We look for the biaxial strain in the (001) plane that gives ScAlCu2O4 (C2/m) a minimum direct gap of 2.020 eV, to within 0.005 eV, using PBEsol in VASP 6.6.1. We can run the calculations only at 0, +0.5, +1 and +1.5 %.

We begin with 0 %, which yields 2.052 eV. At the extreme setting tried first, the value is too high, so only one direction is open. The next run takes +1 % and returns 1.985 eV. A straight line through the last two runs reaches the target at about +0.48 %. The nearest available setting is +0.5 %, and it gives 2.020 eV. The value is close enough to 2.020 eV, so the search closes after three runs.